Using LAMMPS with rigid-ion Morse, runs at several values of the biaxial strain in the (110) plane are made until the density of BaSrTi2O6 (P4/mmm) is within 0.006 g/cm³ of 5.679 g/cm³. Runs are available only at the following settings: -1.5, -1, -0.5 and 0 %.

Starting at -1 %, the calculation gives 5.636 g/cm³. Going to -1.5 % is the natural next step, because the value is too low and stretching a crystal usually lowers its density. The run at -1.5 % gives 5.676 g/cm³. The result lies within the tolerance, and the search is finished.